The question is at which biaxial strain in the (0001) plane the density of Sr2BBrN2 (R-3m) reaches 3.86 g/cm³, within 0.01 g/cm³. I answer it with revPBE+D3(BJ) calculations in SIESTA. My runs are limited to -3, -2, -1 and 0 %.

Starting point: 0 %, with a result of 3.79 g/cm³. The value so far is too low. Since stretching a crystal usually lowers its density, I moved to −1 %, which gave 3.84 g/cm³. The direction was right, but the step was too short. The next run is at −2 %, with 3.89 g/cm³. No setting meets the target. The target of 3.86 g/cm³ lies between the results for −2 % and −1 %, which are neighbours, but neither is within tolerance. The closest is −1 % with 3.84 g/cm³. A straight line between the two results reaches 3.86 g/cm³ at about −1.4 %.